Finding the right biaxial strain in the (100) plane for the density of Cd3Br4Cl2 (P-1)

To find the biaxial strain in the (100) plane at which Cd3Br4Cl2 (P-1) has a density of 5.02 g/cm³ (within 0.01 g/cm³), I did a series of rev-vdW-DF2 runs with VASP. Bear in mind that the only settings available for runs are -3.6, -2.4, -1.2 and 0 %.

To begin with I did a run at -1.2 % and got 4.89 g/cm³.

So far the value had come out too low. As stretching a crystal usually lowers its density, the sensible next step was -2.4 %, and that run gave 4.95 g/cm³.

A linear estimate from the last two points puts the target at roughly -3.8 %, so the next run was at -3.6 %, the closest available setting, giving 5.03 g/cm³.

That falls within the tolerance, so no further runs were needed.